Search among 15 crystals that contain tungsten for a formation energy of -0.590 eV/atom, within 0.020 eV/atom. Method: rev-vdW-DF2 in VASP, one candidate per run. Volume per atom from earlier calculations, by candidate:

```json
[
  {"candidate": "PtWSnTe6 (P3m1)", "volume per atom (Å³)": 27.52},
  {"candidate": "WTeSe (Pnma)", "volume per atom (Å³)": 23.38},
  {"candidate": "W2Se3S (P2_1/m)", "volume per atom (Å³)": 20.00},
  {"candidate": "ZrWO5 (Pmc2_1)", "volume per atom (Å³)": 16.49},
  {"candidate": "W3MoSe6S2 (P3m1)", "volume per atom (Å³)": 19.89},
  {"candidate": "W2Se3S (P3m1)", "volume per atom (Å³)": 19.91},
  {"candidate": "W2TeSe3 (P-3m1)", "volume per atom (Å³)": 21.76},
  {"candidate": "ReW2MoSe8 (Pmm2)", "volume per atom (Å³)": 20.50},
  {"candidate": "WMoTe3Se (Imm2)", "volume per atom (Å³)": 24.23},
  {"candidate": "W4Te7S (Pm)", "volume per atom (Å³)": 24.61},
  {"candidate": "W3MoSe8 (P-6m2)", "volume per atom (Å³)": 20.59},
  {"candidate": "W4Te7Se (Pm)", "volume per atom (Å³)": 24.89},
  {"candidate": "WMoTe4 (C2/m)", "volume per atom (Å³)": 25.41},
  {"candidate": "PtWTe2Se2 (P2/m)", "volume per atom (Å³)": 24.25},
  {"candidate": "ReW3Se3S5 (P3m1)", "volume per atom (Å³)": 18.80}
]
```

For crystals that contain tungsten, earlier results indicate that volumes per atom and formation energies mostly rise together. Candidates are chosen accordingly.

W4Te7S is calculated first: -0.145 eV/atom. A candidate with a smaller volume per atom should bring the value down. The next one is WTeSe, whose volume per atom is 23.38 Å³, and it gives -0.284 eV/atom. By a linear estimate from the last two results, the target lies at about 20.67 Å³ in volume per atom. Next is W3MoSe8 (20.59 Å³): -0.584 eV/atom. With a target of -0.590 eV/atom, this crystal meets the criterion, and no further crystals are needed.